**Ge (P4_32_12): setting the mean nearest-neighbour distance by biaxial strain in the (100) plane**

We look for the biaxial strain in the (100) plane that brings the mean nearest-neighbour distance of Ge (P4_32_12) to 2.530 Å (tolerance 0.001 Å), calculating with PET-OMat-S in UPET. Settings available for runs: -1.5, 0, +1.5 and +3 %. Intermediate values are not covered.

At 0 %, the calculation gives 2.521 Å.

Stretching a crystal usually moves its atoms apart. With the value so far too low, the search continues at +3 %, which yields 2.530 Å. This matches the target of 2.530 Å within tolerance. The search stops after two runs.